Setting the volume per atom of Al3Ni2Cu3 (P4mm) by pressure

The aim here is to find the pressure at which Al3Ni2Cu3 (P4mm) has a volume per atom of 12.22 Å³, give or take 0.05 Å³. Each run uses PBEsol in the unnamed plane-wave code. For this, the options are 0, 5, 10 and 15 GPa, with nothing outside that list.

At 15 GPa, the first result is 11.24 Å³. The value so far is too low. Since pressure lowers the volume per atom, the next run uses 10 GPa, which gives 11.52 Å³.

Drawing a straight line through the last two results puts the target near −2.5 GPa. We run the nearest available setting, 0 GPa, and get 12.22 Å³. That falls within tolerance, which finishes the search in three runs.

Below is a summary of all runs, in the same order in which they were carried out.

| pressure (GPa) | volume per atom (Å³) |
|---|---|
| 15 | 11.24 |
| 10 | 11.52 |
| 0 | 12.22 |